Which of 17 films that contain chlorine has an electron affinity of 1.57 eV, within 0.20 eV? The electron affinity is calculated for one candidate at a time, with PBE in CP2K. The band gap of every candidate is known from earlier calculations. Here they are.

\begin{tabular}{lrrr}
\hline
candidate & crystal structure & film & band gap (eV) \\
\hline
K5Br2Cl3(100) & C2/m & 6.6 Å & 3.080 \\
KAlClF3(100) & – & 7 Å, Cl at the surface & 5.119 \\
KCl(110) & rock salt & 6.8 Å & 4.005 \\
Ag3BrCl2(100) & Immm & 6.0 Å & 0.600 \\
LiAgCl2(110) & – & 7 Å, Ag at the surface & 1.985 \\
Mg2Zn2ClF7(100) & – & 13 Å, Cl at the surface & 1.450 \\
Ca2ClF3(010) & – & 7 Å, Cl at the surface & 5.720 \\
CaCl2(111) & – & 8 Å, Cl at the surface & 5.148 \\
RbKCl2(110) & P4/mmm & 13.1 Å & 4.761 \\
Ag2BrCl(11-20) & R-3m & 8.1 Å & 1.183 \\
SrCa2Cl2F4(110) & – & 10 Å, Cl at the surface & 5.481 \\
Cs2TeCl6(111) & Fm-3m & 12.5 Å & 2.703 \\
Cs2PbCl6(110) & Fm-3m & 11.5 Å & 1.223 \\
AgCl(001) & rock salt & 8.4 Å & 1.107 \\
Li4PCl(11-20) & R-3m & 8.4 Å & 1.464 \\
BiSeCl(001) & Pnma & 11.7 Å & 1.653 \\
Cd3Cl2F4(111) & – & 10 Å, Cl at the surface & 2.853 \\
\hline
\end{tabular}

Earlier results for films that contain chlorine show a trend. Those with a larger band gap mostly have a smaller electron affinity. This guides the choice.

1. The search begins with Ag2BrCl(11-20). It gives 4.64 eV.
2. The value is above the target. Next is RbKCl2(110), with a larger band gap of 4.761 eV. It gives 1.29 eV.
3. By a straight line through the last two points, the target needs a band gap near 4.462 eV. KCl(110) is closest, at 4.005 eV, and gives 1.58 eV.

This is within the tolerance. It is the crystal we were looking for.